We want to find the pressure at which Y (hcp) has a density of 4.65 g/cm³, give or take 0.03 g/cm³. To find it, we run MEAM in LAMMPS. Runs exist for 0, 2, 4 and 8 GPa. Those are the only settings we can pick from.

The first run, at 0 GPa, gives 4.45 g/cm³.

The current value is too low. It is known that pressure raises the density. Following that, the next setting is 2 GPa, with a result of 4.64 g/cm³. This is close enough to the target of 4.65 g/cm³, and we can stop.